To find the share of In replaced by Al at which ScIn3O6 (R3) attains a mean nearest-neighbour distance of 1.9284 Å, within 0.0100 Å, we performed a series of PBEsol calculations with VASP 6.6.1. Since runs are possible only at 0, 33.3, 66.7 and 100 %, the answer is restricted to these values.

At 100 %, the initial run gives 1.8875 Å. The opening run used an extreme setting and fell short of the target. This left settings on only one side to test, so 33.3 % was tried next and yielded 1.9892 Å. The straight line defined by the last two results crosses the target at approximately 73 %, so the next run was made at 66.7 %, the nearest available setting. It yields 1.9246 Å. The result is thus within the tolerance, and the search concluded after three runs in total.

The table below lists all of the runs described above in the order in which they were performed.

<table>
<tr><th>share replaced (%)</th><th>mean nearest-neighbour distance (Å)</th></tr>
<tr><td>100</td><td>1.8875</td></tr>
<tr><td>33.3</td><td>1.9892</td></tr>
<tr><td>66.7</td><td>1.9246</td></tr>
</table>